# Search over biaxial strain in the (010) plane for a target minimum direct gap of Si5GeN8 (Pm)

The task was to determine at which biaxial strain in the (010) plane Si5GeN8 (Pm) has a minimum direct gap of 5.87 eV to within 0.01 eV. I answered it with HSE06@PBE runs in GPAW 26.7.0. All structures used here had first been relaxed with LDA. The available settings are limited to -2.4, -1.6, -0.8 and 0 %, and I have no runs at any other value.

I started at 0 % and obtained 5.90 eV. Because the first result was too high at the extreme setting, only one side of the range is left to search. I took −0.8 % next and obtained 5.87 eV. The result lies within the tolerance of the target, so no further runs are needed.